Using SevenNet-0 in SevenNet 0.13.0, I calculate the Young's modulus of 10 crystals that contain germanium one at a time until one reaches 48.00 GPa within 6.00 GPa.

For each candidate, the volume per atom from earlier calculations is:

\begin{tabular}{lrr}
\hline
candidate & structure & volume per atom (Å³) \\
\hline
SiGe4SnN8 & P1 & 11.921 \\
Hf3Ge3N8 & Cc & 14.683 \\
Si3Ge2SnN8 & C2 & 11.282 \\
Si2GeSnO8 & P-1 & 9.480 \\
Ni4Pt4Si7Ge & Pm & 14.036 \\
NiPt5Si5Ge & Pm & 14.723 \\
Mg2HfGeO6 & R3 & 10.909 \\
CoNi3Si2Ge2 & Pm & 12.727 \\
Li2Al2Si3GeO12 & P1 & 10.295 \\
Nb4Co7Ge6 & Im-3m & 13.458 \\
\hline
\end{tabular}

For crystals that contain germanium, earlier results link a larger volume per atom to a lower value of Young's modulus in most cases. I pick candidates with this in mind. My first run is for Ni4Pt4Si7Ge, and the result is 101.19 GPa. Above the target. A crystal with a larger volume per atom comes next, NiPt5Si5Ge with 14.723 Å³, giving 48.81 GPa. With this crystal the search is complete after two runs.